**Tuning the mean nearest-neighbour distance of TaNb6 (I4/mmm) by biaxial strain in the (001) plane**

This exercise finds the biaxial strain in the (001) plane giving TaNb6 (I4/mmm) a mean nearest-neighbour distance of 2.8783 Å, within 0.0010 Å. All runs are MACE-MPA-0 calculations in MACE. The calculations can be set up for the following settings and no others: 0, +0.8, +1.6 and +2.4 %.

At 0 %, the first calculation yields 2.8719 Å. It is known that stretching a crystal usually moves its atoms apart. The value so far is too low, so the next run uses +1.6 %, with a result of 2.8855 Å. The last two runs define a line that meets the target near +0.75 %. Running at +0.8 %, the nearest setting, gives 2.8787 Å. The value is close enough to the target, so the search ends after three runs.